### Screening crystals that contain cadmium by bulk modulus

This search looks for a bulk modulus of 69 GPa, within 5 GPa, among 14 crystals that contain cadmium, calculating one candidate at a time with SevenNet-0 in SevenNet 0.13.0. From earlier calculations, the candidates have the following mean nearest-neighbour distances:

```
candidate,structure,mean nearest-neighbour distance (Å)
CdSnO3,R32,2.1406
Li2CdSnS4,I-42m,2.4527
Sc2Cd3O6,R3m,2.1619
Ca3CdCu2O6,P2/m,2.0777
Mg3Cd5O8,Pm,2.0930
ZnCdSiGeO6,R3,1.8836
Cd2AsCl,P3m1,2.6453
Mg3ZnCd2Se3S3,P31m,2.4854
Zn2CdGeSn2O8,C2/m,2.0956
Zn2Ga2CdGeO8,Cm,1.9681
Zn4CdS5,I-4m2,2.3863
ZnAl4CdO8,Cm,1.9236
Mn6GaCdC2,P4/mmm,2.0924
CdSiSbN,P3m1,2.0686
```

The choice draws on earlier results for crystals that contain cadmium: there, a larger mean nearest-neighbour distance usually comes with a lower bulk modulus.

Candidate one is Ca3CdCu2O6, at 106 GPa. Too high, so the search moves to a larger mean nearest-neighbour distance and takes Sc2Cd3O6 (2.1619 Å), which yields 120 GPa. The value of Sc2Cd3O6 went the wrong way, so the mean nearest-neighbour distance does not settle the result on its own. The search continues. Since the result lies above the target, Li2CdSnS4 comes next, with a larger mean nearest-neighbour distance of 2.4527 Å. Its value is 34 GPa. Drawing a straight line through the two latest points gives a mean nearest-neighbour distance near 2.3344 Å, so Zn4CdS5 (2.3863 Å) is next. It gives 67 GPa. This is the crystal the search was looking for.